Which of 10 crystals that contain chlorine has a minimum direct gap of 3.18 eV, within 0.20 eV? We calculate the minimum direct gap with r2SCAN+D4 in VASP, one candidate at a time.

We already know the volume per atom of each candidate from previous calculations. The values are as follows.

| candidate | volume per atom (Å³) |
|---|---|
| Cu2ICl (P4mm) | 22.4 |
| NaCl (rock salt) | 21.4 |
| MgCl2 (Pmma) | 22.7 |
| BeCl2 (Ibam) | 22.0 |
| LiCl (zinc blende) | 20.2 |
| TeCl2 (rutile) | 39.5 |
| HgCl (I4/mmm) | 27.5 |
| Zn3Bi2S2Cl8 (C2/m) | 23.7 |
| BeCl2 (CdI2 type) | 17.5 |
| BaClF (P4/nmm) | 23.1 |

The choice follows a trend seen in earlier results for crystals that contain chlorine. Those with a larger volume per atom mostly have a smaller minimum direct gap.

1. We start with LiCl, whose minimum direct gap comes out at 6.76 eV.
2. We need a lower value, so we choose HgCl, with a larger volume per atom of 27.5 Å³. Its result is 3.35 eV.

This is the crystal we are looking for, so the search stops here.